A search for a given mean nearest-neighbour distance among crystals of space group P3m1

Which of 11 crystals of space group P3m1 has a mean nearest-neighbour distance of 2.34 Å, within 0.02 Å? The mean nearest-neighbour distance is calculated with LDA in CP2K 2026.2, one candidate at a time.

The following table gives the mean atomic mass, which is known in advance for all candidates:

```
candidate    mean atomic mass (u)
Si2Ge5C                        54
Ga2BSbN2                       50
Al2InN3                        35
Al3GaSb2As2                    68
Si2Ge                          43
Cd3HgTe2SeS                   113
Cd2HgS3                        87
ScAlAs2                        55
Zn6TeSeS4                      61
GeSn2C                         81
B8Sb3As4N                      48
```

To pick the next candidate, we use a trend seen in earlier results for crystals of space group P3m1: a higher mean atomic mass mostly comes with a larger mean nearest-neighbour distance.

1. The search begins with Si2Ge5C, whose mean nearest-neighbour distance is 2.20 Å.
2. Since the result is too low, we pick a crystal with a higher mean atomic mass, namely Al3GaSb2As2 (68 u), and get 2.49 Å.
3. The last two results, joined by a straight line, point to a mean atomic mass of about 61 u. Of those left, Zn6TeSeS4 with 61 u is nearest. It yields 2.33 Å.

Here the search ends, since this is the crystal we wanted.